We have 17 crystals of space group Cmcm and want one whose band gap is 1.1 eV, plus or minus 0.1 eV. One candidate at a time, we calculate it with r2SCAN+rVV10 in VASP 6.6.1.

From earlier calculations, we already know the formation energy of each candidate:

```
candidate,formation energy (eV/atom)
ThAl,-0.36
NaCl,-2.06
TlCl,-1.19
GeTe,-0.01
InCl,-0.99
TiSe5,-0.65
GaIn2N3,-0.17
SnS,-0.54
Ge3SO6,-1.27
Pb3SeO6,-1.15
Ge2Te,0.00
B3PN2,-0.71
GaB2N3,-0.84
CdS,-0.63
Si2Te,0.00
V3Ru,-0.34
ZnS,-0.64
```

The choice is guided by earlier results for crystals of space group Cmcm, in which a higher formation energy mostly came with a smaller band gap.

So we try GaB2N3 first, and the band gap is 2.9 eV. The result is above the target, so we pick a crystal with a higher formation energy, namely GaIn2N3 at -0.17 eV/atom, and get 0.5 eV. If we draw a straight line through the last two points, the target sits at a formation energy near -0.34 eV/atom. The closest remaining candidate is V3Ru, at -0.34 eV/atom, which gives 0.0 eV. Against what the rule of thumb suggests, V3Ru takes us further from the target, which shows the formation energy isn't the whole story. We're under the target, so the next candidate should have a lower formation energy. B3PN2 has -0.71 eV/atom, and it comes out at 1.1 eV. Since the result is within the tolerance of the target value, this is the crystal we wanted.